We search for the thickness of a hydrogen-capped film with (10-10) faces that sets the minimum direct gap of SiGe (wurtzite) to 0.920 eV within 0.020 eV. Each run uses r2SCAN in GPAW. Calculations are available only at 6.8, 10.1, 13.5 and 16.9 Å.

At 6.8 Å, the first calculation yields 1.298 eV. At the edge of the available range, the first setting gives a value above the target. The search is thus restricted to one side. Setting 10.1 Å is tried next and yields 1.049 eV.

The last step approached the target without reaching it. We push on to 13.5 Å and obtain 0.924 eV. With this result inside the tolerance, the search stops.

The full sequence of runs is summarized below.

\begin{tabular}{lr}
\hline
thickness (Å) & minimum direct gap (eV) \\
\hline
6.8 & 1.298 \\
10.1 & 1.049 \\
13.5 & 0.924 \\
\hline
\end{tabular}